### V2ZnO6 (C2/m): setting the volume per atom by biaxial strain in the (010) plane

For V2ZnO6 (C2/m), the question is which biaxial strain in the (010) plane gives a volume per atom of 10.44 Å³, to within 0.04 Å³. It is answered with PBEsol calculations in VASP. The available settings are limited to -3, -1.5, 0, +1.5 and +3 %.

A first run at 0 % yields 10.85 Å³. Because stretching a crystal usually gives it more volume, a value that is too high points towards -3 %. That setting yields 10.43 Å³.

That meets the target of 10.44 Å³ within the tolerance, and the search stops after two runs. Interpolation between the runs puts exactly 10.44 Å³ at about -2.93 %.